This section seeks the strain along [001] under uniaxial stress for which LaAlO3 (cubic perovskite) attains a volume per atom of 11.28 Å³, allowing a deviation of 0.01 Å³. The volume per atom is calculated with PBE using Quantum ESPRESSO. Runs were possible at 0, +1, +2 and +3 % only, and the discussion below is confined to these settings.

At 0 %, the initial calculation yields a value of 11.12 Å³.

At +2 %, the calculation gives 11.23 Å³. This setting was selected because the preceding value was too low and because stretching a crystal usually gives it more volume.

The straight line defined by the last two results crosses the target at roughly +2.9 %. The run at +3 %, the nearest setting, gives 11.28 Å³.

This lies within the tolerance, and the search therefore ends after three runs.